The goal is a crystal with a band gap of 4.0 eV, within 0.2 eV, from a pool of 10 crystals with the half-Heusler structure that contain fluorine. Calculations with PBEsol, run in VASP, check the candidates one by one.

Earlier calculations supply one number per candidate, the formation energy:

| candidate | formation energy (eV/atom) |
|---|---|
| CaHF | -2.26 |
| HfNF | -2.48 |
| SrHF | -2.25 |
| LaOF | -3.88 |
| TiNF | -1.93 |
| MgHF | -1.76 |
| BaHF | -2.17 |
| PbHF | -0.92 |
| SnNF | -0.81 |
| ZrNF | -2.42 |

Within crystals with the half-Heusler structure that contain fluorine, earlier results link a higher formation energy to a smaller band gap in most cases. That link steers the choice. First up is SnNF, which gives 0.3 eV. Since the result is too low, the search turns to HfNF, whose formation energy is lower at -2.48 eV/atom. Its result is 3.9 eV. That is close enough to the target to end the search, after two runs, with this crystal.